# Search among crystals of space group Pmn2_1 for a target maximum zone-centre phonon frequency without LO shift

Which of 11 crystals of space group Pmn2_1 has a maximum zone-centre phonon frequency without LO shift of 293.7 cm⁻¹, within 20.0 cm⁻¹? The maximum zone-centre phonon frequency without LO shift is calculated one candidate at a time with MACE-MPA-0+D3(BJ) in MACE.

The table below lists the bulk modulus of each candidate from earlier calculations.

\begin{tabular}{lr}
\hline
candidate & bulk modulus (GPa) \\
\hline
GaInSe2 & 32 \\
HfGeO4 & 205 \\
LiGaS2 & 52 \\
ZrGeO4 & 201 \\
InBN2 & 204 \\
ScTiO3 & 189 \\
In2SeS & 41 \\
WMoTeS3 & 53 \\
Sb2SeSI2 & 23 \\
In2TeSe & 24 \\
ScInO3 & 158 \\
\hline
\end{tabular}

Earlier results for crystals of space group Pmn2_1 show that those with a higher bulk modulus mostly have a higher maximum zone-centre phonon frequency without LO shift. This guides the choice.

1. We start with LiGaS2, which gives 462.2 cm⁻¹.
2. To bring the value down, a crystal with a lower bulk modulus is chosen. This is Sb2SeSI2 (23 GPa), which gives 289.1 cm⁻¹.

That is within the tolerance, so this crystal is the one sought. The search took two runs.